The target is a maximum zone-centre phonon frequency without LO shift of 605.52 cm⁻¹, within 20.00 cm⁻¹, among 16 crystals of three elements. The maximum zone-centre phonon frequency without LO shift is obtained for one candidate at a time from PET-OMat-S calculations in UPET. Earlier calculations provide the bulk modulus for each candidate, as given in the following table.

| candidate | structure | bulk modulus (GPa) |
|---|---|---|
| PdPt3Bi8 | R-3 | 68 |
| Pd4SiGe3 | R3 | 120 |
| ScNbNi2 | Pm | 139 |
| Na3CrI6 | P-31c | 12 |
| VMo3N4 | P-3m1 | 349 |
| Co3Ir3W2 | Amm2 | 299 |
| Sc3MoN | Pm-3m | 113 |
| VMoN2 | Imm2 | 357 |
| WMoSi4 | Cmmm | 209 |
| Fe3Co4Ni5 | Pmm2 | 178 |
| GdMgCo4 | F-43m | 105 |
| Ga3InSb4 | R3m | 40 |
| CoAuSn2 | P3m1 | 90 |
| VSiC2 | P6_3mc | 191 |
| TiPdSi4 | R-3m | 114 |
| LaScIr4 | F-43m | 188 |

Earlier results for crystals of three elements show that those with a higher bulk modulus mostly have a higher maximum zone-centre phonon frequency without LO shift. This guides the choice of candidates.

A first calculation for PdPt3Bi8 yields 136.92 cm⁻¹. Since the value is too low, a candidate with a higher bulk modulus follows, namely VMo3N4 with 349 GPa. The calculation gives 600.12 cm⁻¹. This crystal is therefore the one sought, and the search ends.